Target: a mean nearest-neighbour distance of 2.010 Å, within 0.020 Å, among 16 crystals that contain oxygen. Each candidate is calculated in turn with PBE in the unnamed code. Known in advance for all candidates is the mean atomic mass, given in the following table.

| candidate | structure | mean atomic mass (u) |
|---|---|---|
| Ga2SiGeO7 | Cm | 32.01 |
| Nb2O5 | Pbam | 37.97 |
| BaAu2PbO4 | C2/m | 100.31 |
| HfMoO5 | Amm2 | 50.63 |
| SiGe2SnO8 | Pmmm | 35.00 |
| Ba2SrZr3O9 | Pmm2 | 52.00 |
| Ba3Ti2SnO9 | Cmmm | 51.36 |
| GeO2 | P3_221 | 34.88 |
| LiScO2 | P6_3/mmc | 20.97 |
| ScAl2InCd2O8 | Pm | 40.47 |
| RbKCd2O3 | R-3m | 56.77 |
| Ba2VBiO6 | P4/mmm | 63.06 |
| CrFeO3 | R-3 | 31.17 |
| TiSi3O8 | Immm | 21.68 |
| Mn2NiO3 | P-3m1 | 36.09 |
| Hf3TiO8 | Pmm2 | 59.28 |

Earlier results for crystals that contain oxygen show that those with a higher mean atomic mass mostly have a larger mean nearest-neighbour distance. This was used to guide the choice.

1. For CrFeO3, taken first, the mean nearest-neighbour distance is 1.941 Å.
2. Below target, so the next candidate has a higher mean atomic mass: Nb2O5 at 37.97 u, giving 1.855 Å.
3. Contrary to the rule of thumb, the value for Nb2O5 lies further from the target. Evidently more than the mean atomic mass matters. The search proceeds. To bring the result up, Ba2SrZr3O9 is calculated next, with a higher mean atomic mass of 52.00 u. It gives 2.249 Å.
4. The last two results, joined by a straight line, point to a mean atomic mass of about 43.49 u. Nearest among those left is ScAl2InCd2O8 (40.47 u), which gives 2.002 Å.

ScAl2InCd2O8 meets the target of 2.010 Å with 2.002 Å, after four runs.